We looked for the strain along [001] under uniaxial stress at which Sc5In2N7 (I4/mmm) has a transverse strain of −0.168 %, to within 0.040 %, using PET-OMat-S in UPET 0.3.1. Calculations could be set up at -1.5, -0.75, +0.75 and +1.5 % and at no other settings.

The search began at +1.5 %. The result was −0.356 %. Because a crystal that is stretched in one direction usually shrinks across it and the last result was too low, the next setting followed directly: +0.75 %. Its run gave −0.179 %. This was close enough to −0.168 %, which ended the search after two runs.